The search covers 16 crystals that contain carbon. Density is calculated successively with LDA in GPAW until a value within 0.4 g/cm³ of 5.3 g/cm³ is found. Mean atomic mass is already known for each candidate:

\begin{tabular}{lr}
\hline
candidate & mean atomic mass (u) \\
\hline
RbC8 (P6/mmm) & 20.2 \\
Zr3HfCN3 (Pm-3m) & 63.3 \\
SiGe6C3 (Cm) & 50.0 \\
GeC7 (P-43m) & 19.6 \\
WC (rock salt) & 97.9 \\
MgNi3C (Pm-3m) & 42.5 \\
TiMoC2 (P-3m1) & 42.0 \\
NbV3C4 (Pm-3m) & 36.7 \\
CdSe3C (R-3c) & 72.3 \\
MgC2 (I4/mmm) & 16.1 \\
ZrWC2 (P-6m2) & 74.8 \\
SiC (P6\_3mc) & 20.0 \\
SnC (rock salt) & 65.4 \\
Nb8C3N3 (C222) & 58.7 \\
ZrSiC2 (P6\_3mc) & 35.8 \\
HfWSiC (R3m) & 100.6 \\
\hline
\end{tabular}

For crystals that contain carbon, earlier results indicate that the density is mostly higher where the mean atomic mass is higher. Candidates are selected accordingly. Candidate 1: HfWSiC, result 12.2 g/cm³. This is too high, so a crystal with a lower mean atomic mass is next: SiGe6C3, with 50.0 u. It gives 5.5 g/cm³. This is the crystal being searched for, and the search ends.